Looking for the biaxial strain in the (001) plane that puts the mean nearest-neighbour distance of TiNbCN (Cm) at 2.144 Å to within 0.002 Å, using r2SCAN calculations in VASP 6.6.1. The available settings are limited to -1.5, -0.75, 0, +0.75 and +1.5 %, and the answer must be sought among these.

At -1.5 % the first run comes out at 2.133 Å.
With the value too low and knowing that stretching a crystal usually moves its atoms apart, we step over to -0.75 %. That run gives 2.143 Å.
Close enough to 2.144 Å, so we're done.